Search over 11 crystals with the zinc-blende structure. Target band gap: 4.6 eV within 0.2 eV. Each candidate is a separate TPSS calculation in Quantum ESPRESSO 7.5. The input structures had been relaxed with PBEsol first. Each candidate's mean atomic mass is known in advance:

```
candidate  mean atomic mass (u)
MgS                       28.18
CdO                       64.20
CdS                       72.23
KC                        25.55
CuO                       39.77
SiC                       20.05
HfN                       96.25
MoP                       63.46
LiBr                      43.42
BN                        12.41
BP                        20.89
```

Known trend for crystals with the zinc-blende structure: as mean atomic mass rises, band gap mostly falls. The choice of candidates follows this. Starting candidate: KC, with 0.0 eV. Too low. So the next pick has a lower mean atomic mass. BN, with 12.41 u, gives 4.6 eV. This is the crystal the search was for. The search ends.